**Screening crystals that contain bromine by effective hole mass**

Which of 11 crystals that contain bromine has an effective hole mass of 1.88 mₑ, within 0.07 mₑ? The effective hole mass is calculated with GLLB-SC in GPAW, one candidate at a time. Structures had been relaxed with r2SCAN before these calculations.

Known values of the band gap, from earlier calculations:

```
candidate                  band gap (eV)
KPbBr3 (cubic perovskite)          2.907
LiBr (rock salt)                   8.416
CaBr2 (rutile)                     8.011
CsCu2Br3 (Cmcm)                    3.678
SnBrCl (Cmmm)                      2.783
AgBr (Cmcm)                        1.006
PbBrCl (P4/nmm)                    4.561
CsPbI2Br (P4/mmm)                  2.487
NaBr (rock salt)                   7.884
RbBr (rock salt)                   8.428
TlBr (Cmcm)                        3.800
```

The choice is guided by earlier results for crystals that contain bromine: where the band gap is larger, the effective hole mass is mostly larger as well.

KPbBr3 comes first. Its effective hole mass is 0.19 mₑ. That is too low, so the next candidate has a larger band gap: RbBr, at 8.428 eV. It gives 1.87 mₑ. This crystal meets the target of 1.88 mₑ, and the search ends after two runs.